### Finding the biaxial strain in the (001) plane that gives CsPH2O4 (P2_1) a chosen density

The question here is at which biaxial strain in the (001) plane the density of CsPH2O4 (P2_1) comes within 0.01 g/cm³ of 3.36 g/cm³. I answered it with r2SCAN calculations in the unnamed plane-wave code. Calculations are possible at -2.4, -1.6, -0.8 and 0 % only, and at no other setting.

At 0 %, the first run gives 3.25 g/cm³.

So far the value is too low. Since stretching a crystal usually lowers its density, I moved to -0.8 %, which gives 3.29 g/cm³.

A straight line through the two latest runs points to about -2.20 %. The nearest available setting is -2.4 %, where I obtained 3.36 g/cm³.

That is close enough to 3.36 g/cm³. The search ends at -2.4 %, with 3.36 g/cm³.